**Volume per atom of SiO2 (rutile) as a function of isotropic strain**

Using PBEsol in the unnamed code, I searched for the isotropic strain at which SiO2 (rutile) has a volume per atom of 8.57 Å³, within 0.04 Å³. I can only run the calculation at the following settings: 0, +0.6, +1.2, +1.8, +2.4 and +3 %.

I started at 0 %, which gives 7.85 Å³.

So far the value is too low. Since a stretched lattice has more volume per atom, I moved to +0.6 %, which gives 8.00 Å³.

A straight line through the two latest runs points to about +2.88 %. The nearest available setting is +3 %, where I obtained 8.58 Å³.

The run at +3 % gives 8.58 Å³ and meets the target of 8.57 Å³, after three runs.